**Selecting from crystals that contain tantalum a crystal with a required density**

Out of 8 crystals that contain tantalum, I looked for one with a density of 11.43 g/cm³, within 0.20 g/cm³. Each candidate was calculated in turn using PBE in VASP. The table below gives the mean atomic mass of every candidate, which was known beforehand.

| candidate | mean atomic mass (u) |
|---|---|
| TiTaC2 (P-6m2) | 63 |
| Ta4GeC3 (P-43m) | 104 |
| Ba2TaRuO6 (Fm-3m) | 65 |
| TaMoN2 (C2/m) | 76 |
| Ta3Nb3P2C4 (R32) | 78 |
| Ta3VC4 (Cmmm) | 80 |
| Ta5W3 (Im-3m) | 182 |
| TaCoRhRu (Pmmm) | 111 |

Earlier results for crystals that contain tantalum show that those with a higher mean atomic mass mostly have a higher density, and this was used to guide the choice of candidates. The first candidate is Ta3VC4, and its density comes out as 12.39 g/cm³. As this is too high, a crystal with a lower mean atomic mass was needed, and Ba2TaRuO6, at 65 u, gives 7.99 g/cm³. As this is too low, a crystal with a higher mean atomic mass was needed, and Ta3Nb3P2C4, at 78 u, gives 8.41 g/cm³. The closest result obtained was 12.39 g/cm³, for Ta3VC4. According to the trend in the results and the guiding rule, a mean atomic mass between 78 u and 80 u would be needed, but no candidate left to try had a value in that range, and so the search was brought to an end at this point.